### Selection of a crystal with a required effective hole mass from crystals that contain antimony

The question addressed here is which of 10 crystals that contain antimony reaches an effective hole mass of 1.462 mₑ, with a tolerance of 0.080 mₑ. It is answered by calculating the effective hole mass with PBEsol in SIESTA 5.4.2, candidate by candidate. All structures used here were previously relaxed with PBE.

Earlier calculations provide the band gap for every candidate, as given in the following table.

| candidate | structure | band gap (eV) |
|---|---|---|
| TaSbO4 | Cmmm | 0.944 |
| Na3Ta2AgSb2O12 | R3 | 1.835 |
| Al6Sb2As3P | Cm | 1.101 |
| Cs4Sb3As3 | Cm | 0.395 |
| Y3Al3Sb2N8 | Pm | 0.518 |
| Na4Au2SbAs | Amm2 | 0.297 |
| Cs2LiSbBr6 | Amm2 | 0.419 |
| NaTa2Ag3Sb2O12 | R3 | 1.603 |
| Al2Ga3SbAs4 | Imm2 | 0.402 |
| AlGaSbP | I2_12_12_1 | 0.400 |

In earlier results for crystals that contain antimony, those with a larger band gap have, for the most part, a larger effective hole mass. The selection of candidates takes this into account. Calculated first, Na3Ta2AgSb2O12 gives an effective hole mass of 2.198 mₑ. Too high, so NaTa2Ag3Sb2O12 is tried next, with a smaller band gap of 1.603 eV. Its result is 2.403 mₑ. The result for NaTa2Ag3Sb2O12 moved away from the target, contrary to the rule of thumb, which shows that the band gap alone does not decide the outcome. The search continues. With the value too high, TaSbO4 is chosen next for its smaller band gap of 0.944 eV. The calculation returns 1.477 mₑ. With this result inside the tolerance, the crystal sought has been found after three runs.